Selecting a crystal by minimum direct gap among crystals that contain potassium

We seek, among 12 crystals that contain potassium, one whose minimum direct gap is 7.33 eV within 0.20 eV, calculating the minimum direct gap of one candidate at a time with HSE03 in VASP. All structures were first relaxed with PBE.

Known in advance, the mean atomic mass of every candidate:

```
candidate  structure  mean atomic mass (u)
KLaSn2O6      P4/mmm                    51
KLiTe         P4/nmm                    58
KNaNb2O6         R3m                    34
KInBr2         P-3m1                    78
Rb2KScH6       Fm-3m                    26
KGaF4          I-4m2                    31
K5NaSe3        P-62m                    51
KNaZn2F6       Fm-3m                    31
KAgBr2         P-3m1                    77
K5NaTe3        P-62m                    67
KTlBr2         P-3m1                   101
KScF4          I-4m2                    27
```

Earlier results for crystals that contain potassium show that those with a higher mean atomic mass mostly have a smaller minimum direct gap. This guides the choice among the candidates.

First candidate: K5NaTe3, with a minimum direct gap of 1.62 eV.

The result falls short of the target. Next: KScF4, whose mean atomic mass is lower (27 u). Result: 8.05 eV.

Too high, so a crystal with a higher mean atomic mass is next: KNaNb2O6, with mean atomic mass 34 u. It gives 3.65 eV.

Too low. Next candidate, lower in mean atomic mass: KGaF4 (31 u), with 7.20 eV.

This meets the target of 7.33 eV, so the search ends with this crystal.